# Tuning the strain normal to the plane of HfRhGe (P-62m) by biaxial strain in the (10-10) plane

Which biaxial strain in the (10-10) plane gives HfRhGe (P-62m) a strain normal to the plane of -2.680 %, within 0.300 %? Runs with r2SCAN in VASP settle it. Calculations can be done at -3, -1.5, +1.5 and +3 % and at no other setting.

A run at -1.5 % yields 1.554 %.

The value so far is too high. Since a crystal that is stretched in a plane usually gets thinner across it, the next setting is +1.5 %. It gives -1.370 %.

By a straight line through the last two points, the target lies at about +2.8 %. +3 % is the nearest setting and gives -2.629 %.

The result lies within the tolerance, so no further run is needed.